## Finding the biaxial strain in the (001) plane that gives MgScS2I (I-4m2) a chosen minimum direct gap

For MgScS2I (I-4m2), the question is which biaxial strain in the (001) plane brings the minimum direct gap to 3.958 eV within 0.006 eV. Calculations with PBE0 in Quantum ESPRESSO 7.5 were used to find out. All structures had first been relaxed with r2SCAN, and these relaxed structures were then used for the calculations. The calculations were limited to the settings -1.5, -0.75, 0, +0.75 and +1.5 %. Any answer therefore refers to one of these values rather than to a point in between.

Starting at 0 % gives a value of 3.929 eV. The value is below the target, but with only one result the direction is unclear, so I tried +0.75 % next, which gives 3.898 eV. A straight line through the last two runs reaches the target at about −0.70 %. The nearest available setting is −0.75 %, which gives 3.956 eV. The result is within the tolerance of the target, so the search finished after three runs.